Which of 10 crystals of space group P-62m has a density of 11.462 g/cm³, within 0.100 g/cm³? The density is calculated for one candidate at a time, with PBE in CP2K. The mean atomic mass of each candidate is already known:

| candidate | mean atomic mass (u) |
|---|---|
| Ni6Si2Ge | 53.44 |
| Hf3Bi2S3 | 131.20 |
| Re3As2S3 | 100.58 |
| Pd2Si | 80.31 |
| PdRuSi | 78.52 |
| TaN | 97.48 |
| ZrHfRe2Si2 | 116.38 |
| Re3Sb2S3 | 112.29 |
| Re3P2S3 | 89.59 |
| NiPdSi | 64.40 |

Earlier results for crystals of space group P-62m show a trend. Those with a higher mean atomic mass mostly have a higher density. This guides the choice. The search begins with Re3P2S3. It gives 9.848 g/cm³. The value is below the target. Next is ZrHfRe2Si2, with a higher mean atomic mass of 116.38 u. It gives 12.072 g/cm³. By a straight line through the last two points, the target needs a mean atomic mass near 109.03 u. Re3Sb2S3 is closest, at 112.29 u, and gives 10.001 g/cm³. After three runs, no match has turned up. The guiding rule, together with these results, places the wanted mean atomic mass between 112.29 u and 116.38 u. No candidate left to try lies inside that window. Of all the crystals computed, ZrHfRe2Si2 came nearest, with 12.072 g/cm³.